## C-axis phonon-limited resistivity at 300 K among crystals of space group I4/mmm that contain indium

The target is a c-axis phonon-limited resistivity at 300 K of 79 μΩ cm, within 3 μΩ cm, among 8 crystals of space group I4/mmm that contain indium. Each candidate is calculated in turn with PBEsol, using the unnamed plane-wave code. Earlier calculations give the Drude plasma energy of each candidate, as listed below.

```
candidate  Drude plasma energy (eV)
InPd3                           5.7
Zr3In                           3.9
InAu3                           7.6
InNi3                           4.3
InAg3                           8.6
InNi2Cu                         6.0
InCuPd2                         6.9
V2In                            4.1
```

Earlier results for crystals of space group I4/mmm that contain indium show that those with a higher Drude plasma energy mostly have a lower c-axis phonon-limited resistivity at 300 K. This guides the choice among the candidates.

For InCuPd2, the first candidate, the calculation gives 2 μΩ cm.

Since the result falls short of the target, Zr3In follows, its Drude plasma energy being lower at 3.9 eV. The result is 89 μΩ cm.

From a linear estimate the target lies near a Drude plasma energy of 4.2 eV. Among the candidates left, InNi3 at 4.3 eV is closest. It returns 7 μΩ cm.

The last two points, taken on a straight line, suggest a Drude plasma energy of about 3.9 eV. The best remaining match is V2In, with 4.1 eV, and its result is 78 μΩ cm.

This crystal matches the target of 79 μΩ cm and is the one that was looked for. The search ends after four runs.